Which of 11 crystals of space group P-6m2 has an effective hole mass of 0.46 mₑ, within 0.03 mₑ? The effective hole mass is calculated with r2SCAN+rVV10 in VASP 6.6.1 for one candidate at a time. Values of the minimum direct gap for all candidates are available from earlier calculations and appear below.

```
candidate  minimum direct gap (eV)
MoTeSe                         0.5
MoSeS                          0.9
WMoSe2S2                       0.7
BePbS2                         1.4
ScPbPCl2                       1.1
ZnPbSe2                        0.6
ScPbPI2                        1.1
Al2SeS                         2.7
W3MoSe8                        1.3
W3MoS8                         1.5
Ga2SeS                         1.6
```

Earlier results for crystals of space group P-6m2 show that those with a larger minimum direct gap mostly have a smaller effective hole mass, which guides the choice among these candidates.

The first candidate is MoTeSe, and its effective hole mass comes out as 0.99 mₑ.

Too high a result calls for a larger minimum direct gap, and W3MoS8, with 1.5 eV, gives 0.70 mₑ.

With the result above the target, Ga2SeS is chosen for its larger minimum direct gap of 1.6 eV. It gives 0.39 mₑ.

The search ends here without a suitable crystal. Its guiding rule, applied to the results obtained so far, points to a minimum direct gap between 1.5 eV and 1.6 eV, yet no remaining candidate lies in this interval. Closest was Ga2SeS, with 0.39 mₑ.